I looked for the thickness of a film with (0001) faces at which MoSn2 (P6_222) has a surface energy of 1.354 J/m², within 0.010 J/m². The runs used PET-MAD-S 1.6+D3(BJ) in UPET. The calculations can only be done at 4.9, 7.4, 9.9 and 12.3 Å, so those are the values to pick from.

The starting point was 4.9 Å, which gave 1.554 J/m².
The first run used a setting at one end of the range, and its value was too high. So only settings on one side are left. Next I tried 7.4 Å. It gives 1.468 J/m².
Still short of the target, though the direction was right. I tried 9.9 Å next. The result was 1.391 J/m².
The last step moved toward the target without reaching it. A run further along, at 12.3 Å, gave 1.357 J/m².
This lies within the tolerance of the target. The search took four runs.